Out of 11 crystals that contain cobalt, we look for one with a density of 9.16 g/cm³, within 0.20 g/cm³, and compute the density one candidate at a time with AM05 in VASP. The table gives the mean atomic mass of each candidate, which we know from the start:

| candidate | structure | mean atomic mass (u) |
|---|---|---|
| CoPd3Te2SeS | P3m1 | 93.05 |
| YCo5 | P6/mmm | 63.93 |
| MnCoNi2 | F-43m | 57.81 |
| CoPtO2 | R-3m | 71.50 |
| Ti3Co4Pt | R-3m | 71.80 |
| CoGe | CsCl type | 65.78 |
| CoPt | CsCl type | 127.01 |
| TaAlCo2 | P4/mmm | 81.45 |
| Al2CoRu | P4/mmm | 53.49 |
| Al6CoRu3 | P3m1 | 52.40 |
| Al3Co2Ru | P4/mmm | 49.98 |

We lean on a trend from earlier results. In crystals that contain cobalt, the ones with a higher mean atomic mass mostly show a higher density, and that tells us where to look. We start with Al2CoRu, and its density comes out at 7.24 g/cm³. That is too low, so we pick a crystal with a higher mean atomic mass: CoPtO2, at 71.50 u, which gives 11.80 g/cm³. A straight line through the last two results aims at a mean atomic mass near 61.07 u. So we run YCo5, whose mean atomic mass of 63.93 u is the closest left, and get 8.12 g/cm³. We take a linear estimate through the last two results: a mean atomic mass of about 66.07 u. The best match left is CoGe, at 65.78 u, which gives 9.16 g/cm³. This crystal meets 9.16 g/cm³, and we need to look no further.